We sought the pressure at which the shear modulus of NbC (rock salt) reaches 216.1 GPa, within 0.8 GPa, using PBEsol calculations in VASP. Runs are available at 0, 2.5, 5 and 7.5 GPa and at no other settings.

A calculation at 2.5 GPa gives a value of 217.8 GPa. The value exceeds the target. To establish the direction of change, we ran a second calculation at 7.5 GPa, which yields 225.8 GPa. The previous step increased the deviation from the target. The next setting, 0 GPa, lies on the opposite side and gives 213.7 GPa. The search ends without a setting inside the tolerance. The results for 0 GPa and 2.5 GPa, which are neighbours in the list of available settings, bracket the target of 216.1 GPa. The nearer result is that for 2.5 GPa, namely 217.8 GPa, and a straight line between the two would meet the target at about 1.5 GPa.